Target: a volume per atom of 20.537 Å³ for ScCd4 (I4/m), within 0.009 Å³. The setting varied is strain along [001] under uniaxial stress, and each run uses PBEsol in GPAW 26.7.0. Runs can be performed only at -3, -2, -1 and 0 %.

The first run, at -2 %, gives 20.415 Å³.

-1 % is chosen next because the value is too low and stretching a crystal usually gives it more volume. It gives 20.475 Å³.

From the last two runs, a linear estimate places the target at roughly 0.0 %. The run at 0 %, the nearest setting, yields 20.542 Å³.

That is close enough to 20.537 Å³, and the search finishes here.

For reference, the runs are tabulated here in the sequence in which they were made.

| strain (%) | volume per atom (Å³) |
|---|---|
| -2 | 20.415 |
| -1 | 20.475 |
| 0 | 20.542 |